Screening crystals that contain tellurium by band gap

The search is for a crystal among 10 crystals that contain tellurium whose band gap is 1.2 eV, within 0.1 eV. Candidates are calculated one at a time with LDA in GPAW. The crystal structures had been relaxed beforehand with PBEsol. Below, each candidate is listed with its mean atomic mass, which is already known.

```
candidate          mean atomic mass (u)
PdPtTe2Se2 (P3m1)                 119.1
ZnTe (P6_3mc)                      96.5
ZrTeO4 (Cmmm)                      47.1
Mg6TeSeS4 (P3)                     40.1
ZnCd3HgTe5 (P1)                   124.1
Mn2Te3 (R-3c)                      98.5
GaInTe2 (I222)                    109.9
TeSe (P4/mmm)                     103.3
Zn3CdTe4 (P-4m2)                  102.4
RbTe (Pbam)                       106.5
```

The choice of candidates rests on earlier results for crystals that contain tellurium: in these, a higher mean atomic mass usually comes with a smaller band gap.

The calculation for the first candidate, GaInTe2, yields 0.0 eV. Too low a result calls for a lower mean atomic mass. The choice falls on ZrTeO4, whose mean atomic mass is 47.1 u, and it gives 1.2 eV. It is thus the crystal that was looked for.